**Matching a required substitution energy within indium-doped crystals**

Sought: one of 14 indium-doped crystals with a substitution energy of 2.9 eV, within 0.1 eV. Candidates are calculated one at a time with PBE in VASP 6.6.1. Earlier calculations give the distance to the site's neighbours for each candidate, as follows.

| candidate | crystal structure | defect | mean distance to neighbours (Å) |
|---|---|---|---|
| SiC | zinc blende | In-doped, cell of 54 atoms | 2.1352 |
| Mg3ZnO4 | C2/m | In-doped, cell of 32 atoms | 2.2556 |
| Si3Ge3N8 | P-6 | In-doped, cell of 28 atoms | 2.0486 |
| LiZnFe2As2 | P4mm | In-doped, cell of 24 atoms | 2.7721 |
| SiPbC2 | P-4m2 | In-doped, cell of 32 atoms | 2.2511 |
| Ba2TiSnO6 | Fm-3m | In-doped, cell of 40 atoms | 2.1792 |
| Co4Si3Ge | R3 | In-doped, cell of 32 atoms | 2.6654 |
| MgAg | CsCl type | In-doped, cell of 32 atoms | 2.9376 |
| TiIrO4 | Cmmm | In-doped, cell of 24 atoms | 2.1417 |
| Ti | fcc | In-doped, cell of 27 atoms | 2.9738 |
| Mg2CdAsP | P3m1 | In-doped, cell of 30 atoms | 2.6918 |
| GaAlP2 | P-4m2 | In-doped, cell of 32 atoms | 2.5332 |
| Al2GaN3 | Pm | In-doped, cell of 24 atoms | 2.1107 |
| SiPb | wurtzite | In-doped, cell of 36 atoms | 2.6343 |

Within indium-doped crystals, earlier results show distance to the site's neighbours and substitution energy mostly moving in opposite directions, a larger distance to the site's neighbours with a lower substitution energy. This guides the search.

First candidate: In-doped MgAg. Its substitution energy comes out as 0.3 eV. The result lies below the target, so In-doped Mg3ZnO4 is tried next, as its distance to the site's neighbours is smaller (2.2556 Å). It gives 2.3 eV. Drawing a straight line through the two most recent results points to a distance to the site's neighbours of roughly 2.0510 Å. Among the candidates left, In-doped Si3Ge3N8 lies closest, at 2.0486 Å, and its calculation returned 2.9 eV. That is close enough to the target, and this crystal is the one looked for.